Here we search for the biaxial strain in the (110) plane that gives MnAlCo2 (Heusler) a density of 7.08 g/cm³, to within 0.02 g/cm³. The calculations are done with MACE-MPA-0, using MACE. We cannot choose any setting we like here. The only ones we can run are -1.6, -0.8, 0, +0.8 and +1.6 %.

Our first calculation is at -1.6 %, and the result is 7.25 g/cm³. At this point the result is too high. Here a basic fact helps us: stretching a crystal usually lowers its density. Following it, we choose 0 % for the next run and obtain 7.09 g/cm³. This is within the tolerance, so we stop. In total the search needed two runs.